This section describes a search: at which strain along [010] under uniaxial stress does the uniaxial stress of AlGa2In2N5 (C222_1) come to 0.36 GPa, within 0.06 GPa? The calculations were done with CHGNet 0.3.0+D3(BJ), using the chgnet package. Keep in mind that calculations can be run only at -1, -0.5, +0.5 and +1 %, so the answer has to be one of these settings.

The search begins at -1 %, with a result of -0.49 GPa.

The result so far is too low, and more stretching needs more tensile stress. On that basis the search continues with -0.5 %, which returns -0.28 GPa.

A straight line through the last two runs reaches the target at about +1.02 %. The nearest available setting is +1 %, which gives 0.73 GPa.

From the last two runs, a linear estimate gives about +0.45 %. At +0.5 %, the nearest available setting, the result is 0.37 GPa.

This is within the tolerance, so the search ends here.